The task is to bring the density of TiCoGe (P31m) to 6.31 g/cm³, within 0.07 g/cm³, by changing the share of Ge replaced by Si. Each run is a PET-OMat-S calculation in UPET. The available settings are 0, 33.3, 66.7 and 100 %. Runs at any other setting are not possible.

We begin with 0 % and obtain 7.21 g/cm³. The first run used the setting at one end of the range, and its result was too high. Only settings on one side remain. The next run uses 66.7 % and gives 6.27 g/cm³. It is within the tolerance. So two runs were enough to reach the target. An interpolation between the runs puts exactly 6.31 g/cm³ at about 63.9 %.